For VWO5 (Pmn2_1), we search for the biaxial strain in the (001) plane that gives an in-plane stress of 2.87 GPa within 0.50 GPa. The runs use r2SCAN in VASP 6.6.1. Calculations are available only at -2.4, -1.2, +1.2 and +2.4 %.

The search begins at +2.4 %, with a result of 5.18 GPa.

So far the value is too high. The next setting is -1.2 %, chosen because more stretching needs more tensile stress. It gives -3.17 GPa.

Drawing a straight line through the last two results points to about +1.4 %. At the nearest setting, +1.2 %, the result is 2.85 GPa.

It matches the target of 2.87 GPa within the tolerance. No further runs are needed.